Calculations with PBEsol in VASP 6.6.1 are used to find a pressure for TaTeO (Pmn2_1). At that setting, the volume per atom should equal 17.651 Å³ within 0.050 Å³. Runs are possible at 0, 2.5, 5 and 7.5 GPa, and at no other setting.

The search starts at 7.5 GPa, which gives 16.708 Å³. So far the result is too low. It is known that pressure lowers the volume per atom. The search therefore moves to 5 GPa. The value there is 16.981 Å³. A straight line through the two latest results suggests about −1.1 GPa. Since 0 GPa is the nearest setting, we run there. It gives 17.639 Å³. The target of 17.651 Å³ is thus met. The search required three runs.